At which pressure does the lattice parameter b of ScAlGaInAs4 (Pm) come to 4.100 Å, to within 0.002 Å? Calculations with PBEsol in VASP 6.6.1 are used to find out. Permitted settings for the runs: 0, 0.5, 1 and 2 GPa.

Run 1 at 0 GPa gives 4.124 Å.

Given that the present value is too high and that pressure usually shortens the lattice parameters, the appropriate next setting is 1 GPa. It gives 4.101 Å. This is within the tolerance, and the search ends.